Using PBEsol in VASP, we determine the strain along [100] under uniaxial stress at which In2AgAu4Sn (Pmm2) attains a volume per atom of 19.879 Å³, to within 0.008 Å³. We compute this quantity only at -2.25, -1.5, -0.75 and 0 %.

The search begins at 0 %, which yields 19.922 Å³. So far the value is too high. The known trend that stretching a crystal usually gives it more volume points toward -0.75 %, and the run there produces 19.876 Å³. The result meets the tolerance, and no further runs are needed. Between the runs, an interpolation gives exactly 19.879 Å³ at roughly -0.701 %.